## Finding the pressure at which AlInSbP (Pmm2) has the maximum zone-centre phonon frequency without LO shift we want

The goal is a maximum zone-centre phonon frequency without LO shift of 373.2 cm⁻¹ for AlInSbP (Pmm2), within 1.0 cm⁻¹. We look for the pressure that gives it. The runs use r2SCAN in VASP 6.6.1. There are runs at 0, 0.5, 1 and 2 GPa. Those are the only settings we can use.

First try: 1 GPa. That gives 375.3 cm⁻¹.

We are above the target. To learn which way to move, we run at 2 GPa. The result is 386.1 cm⁻¹.

We moved away from the target. Turning around, we run at 0.5 GPa and get 369.7 cm⁻¹.

We have bracketed 373.2 cm⁻¹ between 0.5 GPa and 1 GPa. There is no setting between these two. Neither result is close enough. The best we have is 1 GPa, at 375.3 cm⁻¹. Interpolating linearly, the target would sit at about 0.81 GPa.